Out of 11 crystals of two elements, I looked for one with a static permittivity of 20.20, within 0.60. Each candidate was calculated in turn using PBEsol in VASP. Earlier calculations give the minimum direct gap for every candidate, as shown in the following table.

| candidate | minimum direct gap (eV) |
|---|---|
| La2O3 (P6/mmm) | 1.931 |
| TiO2 (fluorite) | 1.795 |
| BeO (wurtzite) | 7.469 |
| KBr (rock salt) | 4.328 |
| B2O3 (P3_121) | 6.588 |
| Rb2S (Pnma) | 2.044 |
| SnF3 (Fm-3m) | 3.134 |
| LaCl3 (P6_3/m) | 4.053 |
| NaH (rock salt) | 4.514 |
| In2S3 (Cc) | 1.550 |
| Ga2O3 (P3_121) | 1.685 |

The choice of candidates was guided by earlier results for crystals of two elements, in which a larger minimum direct gap is mostly accompanied by a lower static permittivity.

1. The first candidate is SnF3, and its static permittivity comes out as 8.54.
2. As this is too low, a crystal with a smaller minimum direct gap was needed, and Rb2S, at 2.044 eV, gives 9.45.
3. The value is below the target, so the next candidate has a smaller minimum direct gap. This is La2O3 (1.931 eV), which gives 20.12.

Since this is within the tolerance, the search ended here with the crystal that was being looked for, having needed three runs.